Which of 9 crystals that contain germanium reaches an effective electron mass of 0.238 mₑ? A deviation of up to 0.010 mₑ is accepted. The candidates are calculated one after the other, using rev-vdW-DF2 in Quantum ESPRESSO 7.5. The following table gives the minimum direct gap of the candidates. These values come from earlier calculations.

\begin{tabular}{lrr}
\hline
candidate & structure & minimum direct gap (eV) \\
\hline
Ge4TeSe3 & P2\_1/m & 0.53 \\
GeSn3O4 & P2\_1 & 1.46 \\
BaGeCl4 & P4/nmm & 2.93 \\
GeSnO2 & Pmc2\_1 & 1.75 \\
Ge8Te4Se3S & Pm & 0.41 \\
MgGeO2 & Pnma & 1.37 \\
Ge5Sn3TeSe7 & Pm & 0.58 \\
Ge2BrN & Pmn2\_1 & 1.08 \\
Ge3I4Br2 & P-3m1 & 1.25 \\
\hline
\end{tabular}

Earlier results cover crystals that contain germanium. Within this group, the effective electron mass is mostly larger when the minimum direct gap is larger. This trend guides the next choice.

The search starts with MgGeO2. The calculated effective electron mass is 0.587 mₑ. Since the value is too high, Ge8Te4Se3S follows. Its minimum direct gap of 0.41 eV is smaller. The calculation gives 0.237 mₑ. The condition is fulfilled by this crystal. No further candidates are examined.